Using PBE in VASP, we calculate the maximum zone-centre phonon frequency without LO shift of 12 crystals of two elements one by one until one reaches 145.80 cm⁻¹ within 20.00 cm⁻¹.

Earlier calculations give the following mean nearest-neighbour distance for the candidates:

<table>
<tr><th>candidate</th><th>structure</th><th>mean nearest-neighbour distance (Å)</th></tr>
<tr><td>PtRu4</td><td>I4/mmm</td><td>2.6337</td></tr>
<tr><td>InSi</td><td>rock salt</td><td>2.8200</td></tr>
<tr><td>ZnS</td><td>R3m</td><td>2.3575</td></tr>
<tr><td>Al3Ni</td><td>I4/mmm</td><td>2.7134</td></tr>
<tr><td>WC</td><td>zinc blende</td><td>2.0363</td></tr>
<tr><td>Ga2O3</td><td>P-3m1</td><td>1.9694</td></tr>
<tr><td>LiHf</td><td>WC type</td><td>2.9630</td></tr>
<tr><td>InCu</td><td>P4/mmm</td><td>2.8759</td></tr>
<tr><td>Si9Ge</td><td>I-4</td><td>2.3723</td></tr>
<tr><td>NaH</td><td>rock salt</td><td>2.4147</td></tr>
<tr><td>AlIr</td><td>CsCl type</td><td>2.6119</td></tr>
<tr><td>Si9C</td><td>I-4</td><td>2.1437</td></tr>
</table>

In earlier results for crystals of two elements, the maximum zone-centre phonon frequency without LO shift is mostly lower where the mean nearest-neighbour distance is larger. This is used to pick candidates. Starting with AlIr, we obtain a maximum zone-centre phonon frequency without LO shift of 279.61 cm⁻¹. Since the value is too high, we pick InCu, whose mean nearest-neighbour distance is larger at 2.8759 Å. The result is 133.65 cm⁻¹. This is the crystal that was looked for, and the search ends.